Tuning the in-plane stress of WMo3Se8 (Pmm2) by biaxial strain in the (010) plane

At which biaxial strain in the (010) plane does WMo3Se8 (Pmm2) have an in-plane stress of 3.13 GPa? Tolerance 0.30 GPa. Runs use optB88-vdW in CP2K. We can compute at -1.5, -0.75, +0.75 and +1.5 % and at no other settings.

At -1.5 % the value is -3.24 GPa.

So far the value is too low. We know that more stretching needs more tensile stress. That points to -0.75 %, which gives -1.58 GPa.

A line through the last two points hits the target near +1.38 %. Closest option is +1.5 %. Got 2.93 GPa.

Close enough to 3.13 GPa. Search done after three runs.